This search targets a lattice parameter c of 5.6655 Å (within 0.0007 Å) for AlGaO3 (P2_1) by varying the share of O replaced by N. All runs use PBEsol in VASP 6.6.1. I could only run calculations at 0, 5.56, 8.33 and 16.67 %, so the answer is restricted to these settings.

I start at 16.67 % and obtain 5.6561 Å. I began at an extreme of the setting range and obtained a value below the target. That left settings on one side only, and I continued with 5.56 %, which yielded 5.6657 Å. This is close enough to 5.6655 Å to meet the tolerance, and I stopped there.